The task is to find the biaxial strain in the (010) plane at which the mean nearest-neighbour distance of CoMo2S4 (C2/m) reaches 2.3316 Å, within 0.0010 Å, using PBE calculations in CP2K. The available settings were limited to -2.25, -1.5, -0.75 and 0 %.

A first run is made at 0 % and gives 2.3402 Å.

With the value too high, the choice of the next setting follows from the fact that stretching a crystal usually moves its atoms apart. It is −1.5 %, with a result of 2.3222 Å.

The last two runs, joined by a straight line, point to about −0.72 %. The run is made at −0.75 %, the nearest available setting, with a result of 2.3311 Å.

This is within the tolerance, and the search ends after three runs.